Finding the pressure at which NbVC2 (P-6m2) reaches a target volume per atom

The volume per atom of NbVC2 (P-6m2) is to be brought to 10.00 Å³, within 0.02 Å³, by choosing the pressure. The calculations use UPET with PET-OMat-S. Calculations can be done at 0, 5, 10 and 15 GPa and at no other setting.

Starting at 0 GPa, the result is 10.46 Å³. It is known that pressure lowers the volume per atom. With the current value too high, the search continues at 10 GPa, which yields 10.14 Å³. A straight line through the two latest results crosses the target near 14.4 GPa. The closest available setting is 15 GPa, and it yields 9.99 Å³. With this value the target of 10.00 Å³ is met, and no further run is needed.